Runs with PBEsol in GPAW 26.7.0 are used to find the thickness of a film with (0001) faces at which the mean nearest-neighbour distance of In2O3 (R-3c) equals 2.078 Å within 0.001 Å. Calculations are available only at the following settings: 7.3, 9.7, 12.1 and 14.6 Å.

Starting at 14.6 Å, the run gives 2.093 Å. Starting at an extreme setting gave a value above the target. The remaining candidates therefore all lie on one side, and 12.1 Å is tried next. The result is 2.086 Å. The last step went the right way but not far enough, so 9.7 Å comes next. It gives 2.078 Å. With this value inside the tolerance, no further runs are needed.